# The volume per atom of crystals of four elements: locating a crystal with a wanted value

The question is which of 12 crystals of four elements has a volume per atom of 14.837 Å³, within 0.400 Å³. It is answered by calculating the volume per atom of the candidates one by one, with r2SCAN+rVV10 in the unnamed plane-wave code. The table below gives the known mean atomic mass of all candidates.

| candidate | mean atomic mass (u) |
|---|---|
| Sc3AlInN5 (R3m) | 34.67 |
| MoSnSeS3 (P3m1) | 64.97 |
| HfAl2PbO6 (R32) | 53.56 |
| TeH5C5N3 (P-1) | 16.77 |
| ZrV2CN2 (Imm2) | 38.86 |
| CuPb2TeO6 (I4/m) | 70.15 |
| Sn4Te2SeS (P4/mmm) | 105.13 |
| Na2Li4MnCl8 (I4/mmm) | 27.49 |
| InCu4Sn2Sb (I4/mmm) | 91.02 |
| NbSn2BiO6 (Amm2) | 63.53 |
| AlGaAg2S4 (I-42m) | 55.09 |
| MgZn2Ge3O6 (P3m1) | 39.08 |

The choice of candidates can be guided by earlier results for crystals of four elements. In those, the volume per atom was mostly larger when the mean atomic mass was higher. First, MoSnSeS3 is calculated, and a value of 21.358 Å³ is found. A lower mean atomic mass should bring the value down, so Sc3AlInN5 is chosen, with 34.67 u. Its result is 10.948 Å³. From the last two results, a straight line suggests a mean atomic mass of about 45.99 u. The candidate closest to this is MgZn2Ge3O6, with 39.08 u, and a value of 14.664 Å³ is found. With this crystal the target is reached, so no further candidates need to be calculated.